Here is a search problem. Which of these 16 crystals that contain selenium has a maximum zone-centre phonon frequency without LO shift of 354.08 cm⁻¹ to within 10.00 cm⁻¹? We answer it with UPET at the PET-OMAD-S+D3(BJ) level, one candidate after another.

The table below lists the volume per atom of each candidate, known from earlier calculations.

```
candidate   structure  volume per atom (Å³)
Sb2Te2Se         R-3m                 28.01
Mg2ZnCdSe4       P3m1                 24.83
Mo2TeSe2S        P3m1                 19.02
Zn6TeSe3S2       P3m1                 21.47
Cd6SeS5         P-4m2                 24.54
MoSe2        P6_3/mmc                 18.66
Zn4Te3Se         Pmm2                 25.57
YAgSe2           P3m1                 24.31
Sb2TeSe2         R-3m                 26.30
Mo4Te2Se5S         Pm                 19.35
W2Te3Se          P3m1                 21.92
Bi2TeSeS          R3m                 27.30
Al4Te2SeS          Cm                 25.34
CaSeO4         I4_1/a                 11.97
GaCuSe2         I-42d                 20.78
Mg6TeSe3S2       P3m1                 25.09
```

Among crystals that contain selenium, a larger volume per atom has mostly gone with a lower maximum zone-centre phonon frequency without LO shift in earlier results, which tells us where to look. Our first calculation is for Sb2Te2Se, and it gives a maximum zone-centre phonon frequency without LO shift of 175.84 cm⁻¹. This is too low, so a crystal with a smaller volume per atom is chosen next: YAgSe2, with a volume per atom of 24.31 Å³. It gives 221.45 cm⁻¹. From the last two results, a straight line points to a volume per atom of about 13.55 Å³. Among those left, CaSeO4 is closest with 11.97 Å³. The calculation gives 847.53 cm⁻¹. The last two results define a straight line that meets the target at a volume per atom of around 21.70 Å³. The nearest remaining crystal is W2Te3Se (21.92 Å³), which gives 279.26 cm⁻¹. A linear estimate from the last two results suggests a volume per atom of roughly 20.61 Å³. We take GaCuSe2, whose volume per atom of 20.78 Å³ is nearest, and get 253.68 cm⁻¹. The value for GaCuSe2 went the wrong way. This shows that the volume per atom is only a rough guide. Being below the target, the result points to a smaller volume per atom. For MoSe2 (volume per atom 18.66 Å³), the calculation gave 357.82 cm⁻¹. This crystal fits the target, and the search is done.